Calculations with HSE06 in the unnamed code are used to find which of 15 crystals that contain aluminium reaches a shear modulus of 80.5 GPa, within 4.0 GPa. We go through the candidates one by one. Before we begin, it helps to see what is known. Earlier calculations give the following volumes per atom for the candidates.

```
candidate            volume per atom (Å³)
Hf2AlN (R-3m)                        15.7
NbAlCu2 (P4/mmm)                     14.0
AlB2SbP2 (P3m1)                      16.7
Al2Ru3Mo3 (R32)                      14.2
AlCu2Mo (P4/mmm)                     13.2
Zn2AlAgTe4 (I-42m)                   29.9
Al5InP6 (C222)                       21.3
AlRu3W2 (P4/mmm)                     14.1
Ta2Al3Ni (P6_3/mmc)                  14.6
AlMoO4 (Cmmm)                         9.7
Zr3Al3Cu2Rh (P-62m)                  16.8
Al2CdTe4 (P-42m)                     32.8
TiAl5Co (P4/mmm)                     15.0
Al4GaIr5 (P4/mmm)                    13.4
TiAlPt2 (P4/mmm)                     14.6
```

Earlier results for crystals that contain aluminium show that those with a larger volume per atom mostly have a lower shear modulus. We use this to guide the choice.

1. We start the search with Zr3Al3Cu2Rh and obtain 68.4 GPa.
2. We are below the target, so the next crystal should have a smaller volume per atom. TiAl5Co fits, with 15.0 Å³, and gives 80.0 GPa.

This crystal meets the target of 80.5 GPa. The search took two runs.